Sought: the biaxial strain in the (111) plane at which AlN (zinc blende) has a minimum direct gap of 4.32 eV, within 0.03 eV. Calculations with LDA in FLEUR. The structures used had been relaxed with PBEsol. Of all settings, only -2, -1, 0, +1 and +2 % can be used for runs.

The first run, at 0 %, gives 4.17 eV. The value is too low, and the direction is not yet known. A second run at -1 % gives 4.26 eV. By a straight line through the last two runs, the target lies at about -1.7 %. Run at -2 %, the nearest available: 4.34 eV. The search is complete after three runs, as this result lies within tolerance.